Take 13 crystals that contain zinc. We look for a volume per atom of 21.43 Å³, with a tolerance of 0.50 Å³. We calculate one crystal after another with PBE in the unnamed plane-wave code. For each candidate, the mean atomic mass is already known. Here it is:

```
candidate,structure,mean atomic mass (u)
Mg3Zn2O,R-3m,36.61
ZnBe5Se6,P3m1,48.69
ZnF2,fluorite,34.46
MgZn5S6,P31m,45.30
Zn2CdSe3,I-4m2,80.01
ZnBe2Te2Se,P6/mmm,69.60
ZnBe3Se4,P-43m,51.04
Zn3SeS2,P3m1,56.54
ZnO,zinc blende,40.69
MgZn2S3,P3m1,41.87
ZnW,Fd-3m,124.61
ZnC2,I4_1/amd,29.80
ZnSnP2,I-42d,61.51
```

Among crystals that contain zinc, earlier results link the two properties. A higher mean atomic mass mostly comes with a larger volume per atom. That guides the next choice.

We start with ZnC2. The result is 8.81 Å³.

That is too low. So we want a crystal whose mean atomic mass is higher. We take Zn2CdSe3, with a mean atomic mass of 80.01 u. It gives 25.48 Å³.

A linear estimate from the last two points says the mean atomic mass should be about 67.81 u. The closest remaining candidate is ZnBe2Te2Se, with 69.60 u. Its result is 23.48 Å³.

Fit a line through the two latest results. It suggests a mean atomic mass of roughly 58.93 u. Among the rest, Zn3SeS2 is closest with 56.54 u. That gives 21.26 Å³.

That result falls inside the tolerance. The search ends here with this crystal, after four runs.